This section searches 9 crystals of space group Fmm2 that contain silicon for a phonon-limited resistivity at 300 K of 31.7 μΩ cm, with a tolerance of 1.0 μΩ cm. The calculations use PBEsol in the unnamed code and proceed candidate by candidate.

Previous calculations supply the Drude plasma energy for all candidates. They are listed below.

```json
[
  {"candidate": "ZrTa2MoSi2", "Drude plasma energy (eV)": 2.827},
  {"candidate": "ZrTa2NbSi2", "Drude plasma energy (eV)": 3.979},
  {"candidate": "V3MoSi2", "Drude plasma energy (eV)": 3.612},
  {"candidate": "HfTa3Si2", "Drude plasma energy (eV)": 3.883},
  {"candidate": "V3WSi2", "Drude plasma energy (eV)": 3.583},
  {"candidate": "Ta3MoSi2", "Drude plasma energy (eV)": 3.876},
  {"candidate": "Ta3WSi2", "Drude plasma energy (eV)": 3.977},
  {"candidate": "ZrHfTa2Si2", "Drude plasma energy (eV)": 3.996},
  {"candidate": "Ti3MoSi2", "Drude plasma energy (eV)": 3.426}
]
```

Among crystals of space group Fmm2 that contain silicon, a higher Drude plasma energy has in earlier results mostly gone together with a lower phonon-limited resistivity at 300 K. The search draws on this tendency.

The search starts with V3WSi2. The result is 64.5 μΩ cm. This is too high, so a crystal with a higher Drude plasma energy comes next. It is ZrHfTa2Si2, with a Drude plasma energy of 3.996 eV, and it gives 26.9 μΩ cm. A straight line through the last two results puts the target at a Drude plasma energy of about 3.943 eV. Among the remaining candidates, Ta3WSi2 comes nearest with 3.977 eV, and it gives 45.9 μΩ cm. The next candidate, ZrTa2NbSi2, has a higher Drude plasma energy of 3.979 eV, since the last result was too high. It gives 31.9 μΩ cm. With this result the target is met within the tolerance. This crystal is the answer, and the search took four runs.